# Searching among crystals of space group I-42m for a given formation energy

Among 10 crystals of space group I-42m, which reaches a formation energy of -0.571 eV/atom to within 0.100 eV/atom? VASP calculations with PBEsol, one candidate at a time, will tell. The mean atomic mass of each candidate, known beforehand, is listed below.

| candidate | mean atomic mass (u) |
|---|---|
| GaCu2AgTe4 | 101.89 |
| NaLaSn2O6 | 49.53 |
| ZrAl2PbO6 | 44.84 |
| AlIn3S4 | 62.46 |
| Zr4Ag4Si5Ge3 | 72.17 |
| AlCd2AuSe4 | 95.58 |
| BaHfAl2O6 | 46.58 |
| Al4CN2O | 20.49 |
| In8As7P | 92.12 |
| In4SnPb3 | 149.95 |

Guide for the choice: in earlier results for crystals of space group I-42m, the formation energy was mostly higher where the mean atomic mass was higher. First run: In8As7P, giving -0.195 eV/atom. Too high, so next comes a crystal with a lower mean atomic mass: Zr4Ag4Si5Ge3, at 72.17 u. It gives -0.452 eV/atom. From the last two results, a linear estimate puts the target near a mean atomic mass of 62.93 u. The next candidate is therefore AlIn3S4, with 62.46 u. It gives -0.610 eV/atom. That is the crystal sought. Search complete after three runs.